# Searching crystals of space group Pm-3m for a target volume per atom

We calculate the volume per atom of 10 crystals of space group Pm-3m one by one with PET-MAD-S 1.6 in UPET 0.3.1 until one reaches 31.178 Å³ within 0.500 Å³. The table below lists the known mean atomic mass of every candidate.

| candidate | mean atomic mass (u) |
|---|---|
| Pb4TeSe3 | 149 |
| Sc3AlN4 | 27 |
| Sc3InC | 52 |
| Y3GaP4 | 58 |
| Y3TlP4 | 74 |
| Y3InP4 | 63 |
| Na4Br3F | 44 |
| Y3AlP4 | 52 |
| Na3LiF4 | 19 |
| LiAlAg2 | 62 |

Earlier results for crystals of space group Pm-3m show that those with a higher mean atomic mass mostly have a larger volume per atom. This guides the choice of candidates.

For the first candidate, Sc3AlN4, the calculation yields 10.655 Å³. This is too low, so we turn to a crystal with a higher mean atomic mass: Pb4TeSe3, with 149 u, which gives 31.086 Å³. This crystal meets the target of 31.178 Å³, and the search stops.